### Search among crystals of space group P3m1 that contain hydrogen for a given formation energy

Among 11 crystals of space group P3m1 that contain hydrogen, the workflow seeks one with a formation energy within 0.0400 eV/atom of -0.3523 eV/atom, calculating the formation energy with PBE in VASP 6.6.1 for one candidate at a time. The volume per atom of every candidate is known from earlier calculations and is listed below.

\begin{tabular}{lr}
\hline
candidate & volume per atom (Å³) \\
\hline
Sr2PH & 29.91 \\
BaGaSnH & 24.64 \\
CaGaSiH & 17.30 \\
AlGaInH9 & 11.65 \\
Ca2PH & 24.74 \\
CaAlSiH & 17.48 \\
SrGaSiH & 19.02 \\
SrGaSnH & 22.59 \\
CaGaSnH & 20.72 \\
CaGaGeH & 17.91 \\
GaSnPbH & 21.85 \\
\hline
\end{tabular}

In earlier results on crystals of space group P3m1 that contain hydrogen, volumes per atom and formation energies mostly move in opposite directions, a larger volume per atom going with a lower formation energy. The search relies on this.

First, CaAlSiH is calculated. Its formation energy is -0.3957 eV/atom. Since the value is too low, the next candidate is CaGaSiH, whose volume per atom is smaller (17.30 Å³). Result: -0.3742 eV/atom. The crystal therefore meets the target -0.3523 eV/atom, which completes the search.